The task: find, among 9 films that contain rhodium, a crystal whose density of states near the Fermi level equals 0.771 states/eV per atom to within 0.040 states/eV per atom. PBE calculations in VASP handle one candidate at a time. For each candidate, the table gives the mean nearest-neighbour distance known from earlier calculations.

<table>
<tr><th>candidate</th><th>crystal structure</th><th>film</th><th>mean nearest-neighbour distance (Å)</th></tr>
<tr><td>RhSi(010)</td><td>P2_1/c</td><td>6.9 Å</td><td>2.383</td></tr>
<tr><td>Al2CoRh(110)</td><td>P4/mmm</td><td>6.2 Å</td><td>2.487</td></tr>
<tr><td>Pd2Rh(100)</td><td>C2/m</td><td>6.7 Å</td><td>2.716</td></tr>
<tr><td>AuPtRh(0001)</td><td>–</td><td>14 Å, Au at the surface</td><td>2.746</td></tr>
<tr><td>Rh3Ir2(111)</td><td>–</td><td>11 Å, Ir at the surface</td><td>2.675</td></tr>
<tr><td>Co2Rh3Re5(110)</td><td>–</td><td>10 Å, Co at the surface</td><td>2.558</td></tr>
<tr><td>CoRhAs(010)</td><td>Pnma</td><td>5.7 Å</td><td>2.379</td></tr>
<tr><td>Fe2CoRh(001)</td><td>Cmcm</td><td>8.3 Å</td><td>2.455</td></tr>
<tr><td>PtRhO4(010)</td><td>Cmmm</td><td>6.5 Å</td><td>1.979</td></tr>
</table>

Among films that contain rhodium, a larger mean nearest-neighbour distance mostly goes with a higher density of states near the Fermi level, according to earlier results. This guides our choice of candidates. RhSi(010) comes first. Its density of states near the Fermi level is 0.318 states/eV per atom. We need a larger mean nearest-neighbour distance and take Co2Rh3Re5(110), with 2.558 Å. It returns 1.305 states/eV per atom. A linear estimate from the last two results suggests a mean nearest-neighbour distance of roughly 2.463 Å. The closest remaining candidate is Fe2CoRh(001) (2.455 Å), which yields 0.792 states/eV per atom. With this the target 0.771 states/eV per atom is reached, and this crystal is our answer. The search uses three runs.